This search seeks the biaxial strain in the (0001) plane for which the strain normal to the plane of TaNbC2 (R-3m) equals 2.05 % within 0.20 %. All runs are PBE calculations in the unnamed plane-wave code. Only the settings -3, -1.5, +1.5 and +3 % are available for calculation.

The first run, at -1.5 %, gives 1.06 %.

The last result was too low. The relevant physical fact is that a crystal that is stretched in a plane usually gets thinner across it. Accordingly, -3 % was chosen next. This run gave 2.16 %.

This run at -3 % gives 2.16 %, which meets the target of 2.05 %. The search took two runs.

Interpolating between the runs, the exact target of 2.05 % lies at about -2.85 %.